Finding the pressure that gives Y2ScAlN4 (P2/m) the wanted lattice parameter b

Question: which pressure brings the lattice parameter b of Y2ScAlN4 (P2/m) to 3.2122 Å, within 0.0010 Å? We use PBEsol calculations in VASP to find out. Only the settings 0, 2, 4 and 6 GPa can be used for the runs.

The first run is at 0 GPa. It gives 3.2410 Å. The value so far is too high. Since pressure usually shortens the lattice parameters, we move to 2 GPa. It gives 3.2313 Å. A straight line through the last two points crosses the target near 5.9 GPa. The closest setting we can run is 6 GPa. It gives 3.2120 Å. That meets the target of 3.2122 Å. No more runs are needed.